# Matching a required maximum zone-centre phonon frequency without LO shift within crystals that contain tellurium

The question is which of these 9 crystals that contain tellurium has a maximum zone-centre phonon frequency without LO shift of 287.9 cm⁻¹, within 6.0 cm⁻¹. The maximum zone-centre phonon frequency without LO shift is calculated with PET-MAD-S 1.6 in UPET, one candidate at a time.

The mean nearest-neighbour distance of each candidate is already known from earlier calculations:

```
candidate     structure  mean nearest-neighbour distance (Å)
NaPTeSe             R3m                                2.775
RuTe2              Pnnm                                2.634
Cs2TiAg2Te4    P4_2/mcm                                2.960
NaLaTeSe            R3m                                3.103
Pd2Te2SeS            Pm                                2.557
Ge2Sn4Te3Se3       P2/m                                3.019
Al3Te4            Fd-3m                                2.716
MoTe2Se9           Cmmm                                2.501
Cd6Te2Se3S         C2/m                                2.792
```

In earlier results for crystals that contain tellurium, the mean nearest-neighbour distance and the maximum zone-centre phonon frequency without LO shift mostly move in opposite directions. A larger mean nearest-neighbour distance therefore points to a lower maximum zone-centre phonon frequency without LO shift, and that guides the choice. For Cd6Te2Se3S, the first candidate, the result is 220.3 cm⁻¹. To bring the value up, the next candidate has a smaller mean nearest-neighbour distance: Pd2Te2SeS (2.557 Å). The result is 245.6 cm⁻¹. Since the value falls short, a candidate with a smaller mean nearest-neighbour distance comes next. That is MoTe2Se9 (2.501 Å), which gives 297.4 cm⁻¹. The closest we got was 297.4 cm⁻¹ for MoTe2Se9. Based on the computed values and the rule the search followed, the mean nearest-neighbour distance we are looking for should lie between 2.501 Å and 2.557 Å. There is no untried candidate in that range, so the search stops here.